**Locating a required density among crystals with the Heusler structure that contain indium**

Aim: to find which of 15 crystals with the Heusler structure that contain indium has a density of 3.5 g/cm³, within 0.3 g/cm³. The density is calculated with SevenNet-l3i5 in SevenNet, one candidate at a time.

The mean atomic mass of each candidate is already known and is listed below.

| candidate | mean atomic mass (u) |
|---|---|
| Li2LuIn | 75.92 |
| Li2InPb | 83.97 |
| TbInAu2 | 166.92 |
| Li2InCd | 60.28 |
| LaInAu2 | 161.92 |
| YInCu2 | 82.70 |
| Li2InSn | 61.85 |
| Li2MgIn | 38.25 |
| LiIn2Ru | 84.41 |
| InCuPd2 | 97.80 |
| LuInAu2 | 170.93 |
| LaInCu2 | 95.21 |
| MnInPd2 | 95.65 |
| MnInNi2 | 71.79 |
| InNi2Re | 104.60 |

Earlier work on crystals with the Heusler structure that contain indium shows that a higher mean atomic mass is mostly found together with a higher density, and this is used to direct the search.

1. First to be calculated is InCuPd2, with 10.3 g/cm³.
2. Since the value lies above the target, Li2MgIn is chosen for its lower mean atomic mass of 38.25 u. Its result is 3.4 g/cm³.

The result matches the target of 3.5 g/cm³, so this crystal is the one looked for, found after two runs.